Using PBEsol in VASP 6.6.1, we look for the strain along [001] under uniaxial stress that brings the Fermi velocity of TiRh (P4/mmm) to 3.444 ×10⁵ m/s, allowing a tolerance of 0.010 ×10⁵ m/s. No settings other than -3, -1.5, 0, +1.5 and +3 % were considered in the runs.

The first run, at +1.5 %, gives 3.560 ×10⁵ m/s. The value is too high, but with only one point the direction is unclear. A run at 0 % gives 3.503 ×10⁵ m/s. A linear estimate from the last two results places the target near -1.6 %. We therefore run at -1.5 %, the closest available setting, and obtain 3.448 ×10⁵ m/s. This meets the target of 3.444 ×10⁵ m/s within the tolerance, which concludes the search after three runs.